It is to be determined at which biaxial strain in the (001) plane the volume per atom of Al4Bi2O9 (Pbam) reaches 11.59 Å³, within 0.03 Å³. This is answered by calculations with PBEsol in VASP. Runs are restricted to the settings -2, -1, 0, +1 and +2 %.

A first calculation at 0 % yields 11.93 Å³.

Because stretching a crystal usually gives it more volume and the current value is too high, -2 % is chosen for the next run. It yields 11.59 Å³.

The search therefore ends, the target of 11.59 Å³ having been reached within the tolerance after two runs.